We are given 11 crystals that contain aluminium and need one with a formation energy of -0.41 eV/atom, to within 0.06 eV/atom. Candidates are calculated one by one using PBE in VASP 6.6.1. Here are the candidates together with their volume per atom, taken from earlier calculations.

| candidate | volume per atom (Å³) |
|---|---|
| Al2NiIrRu (I4mm) | 13.52 |
| Al5Co2Pd11 (C2/m) | 14.39 |
| AlGaIn2As4 (P-42m) | 26.46 |
| TiAl4Fe15 (P4/mmm) | 12.20 |
| VAlN (P4/nmm) | 11.43 |
| BaAlCdSi2 (P3m1) | 26.09 |
| Sc2AlN3 (C2/m) | 10.60 |
| ScAl2GaN4 (R-3m) | 9.56 |
| BaZrAl2O6 (Imm2) | 11.29 |
| Tb3Al3CoPd2 (Imm2) | 19.77 |
| ErAl2Ni9 (P4/mmm) | 12.11 |

Since earlier results for crystals that contain aluminium show that a larger volume per atom mostly comes with a higher formation energy, the volume per atom serves as a guide.

A first calculation on VAlN returns -0.61 eV/atom. To bring the value up, the next candidate has a larger volume per atom: TiAl4Fe15 (12.20 Å³). It returns -0.18 eV/atom. Too high, then. Next is ErAl2Ni9, whose volume per atom of 12.11 Å³ is smaller, and it yields -0.38 eV/atom. That result matches the target of -0.41 eV/atom, and the search stops after three runs.